## Search over strain along [0001] under uniaxial stress for the transverse strain of Ba3SrNb2O9 (P-3m1)

This search looks for the strain along [0001] under uniaxial stress that gives Ba3SrNb2O9 (P-3m1) a transverse strain of 0.484 %, with a tolerance of 0.050 %. All runs use PBEsol in Quantum ESPRESSO 7.5. Runs are available only at -2, -1, +1 and +2 %.

Starting at +1 % gives a value of −0.230 %. So far the value was too low. The next setting, −2 %, lies on the side indicated by the fact that a crystal that is stretched in one direction usually shrinks across it. Its result was 0.513 %. This is within the tolerance. The search ends after two runs.